This memo sets out a search among 11 crystals of space group I-4m2 for a formation energy of -3.5135 eV/atom within 0.1000 eV/atom, calculating one candidate at a time with MACE-MPA-0+D3(BJ) in MACE 0.3.16. Previous calculations provide the volume per atom for each candidate, as follows.

```json
[
  {"candidate": "Zr5HfSi2O16", "volume per atom (Å³)": 10.798},
  {"candidate": "AlGa4N5", "volume per atom (Å³)": 11.209},
  {"candidate": "YTaO4", "volume per atom (Å³)": 14.967},
  {"candidate": "BaSrCu4O4", "volume per atom (Å³)": 15.455},
  {"candidate": "ZrHfSiPbO8", "volume per atom (Å³)": 12.551},
  {"candidate": "CdHg4Te5", "volume per atom (Å³)": 35.324},
  {"candidate": "BaCu4PbO4", "volume per atom (Å³)": 15.671},
  {"candidate": "Al2Ga3Sb5", "volume per atom (Å³)": 28.767},
  {"candidate": "HfGeSn2O8", "volume per atom (Å³)": 12.566},
  {"candidate": "Sn2CO2", "volume per atom (Å³)": 14.838},
  {"candidate": "Be4CdSe5", "volume per atom (Å³)": 18.945}
]
```

In crystals of space group I-4m2, earlier calculations show the formation energy tending to be higher when the volume per atom is larger. Candidates are chosen with this in mind. The first calculation, for Al2Ga3Sb5, yields -0.1038 eV/atom. Being too high, this points towards a smaller volume per atom. The candidate AlGa4N5, with a volume per atom of 11.209 Å³, gives -0.8089 eV/atom. Since the value is too high, the search moves to a smaller volume per atom and takes Zr5HfSi2O16 (10.798 Å³), which yields -3.4492 eV/atom. The result lies within tolerance of the target of -3.5135 eV/atom, so the search closes with this crystal.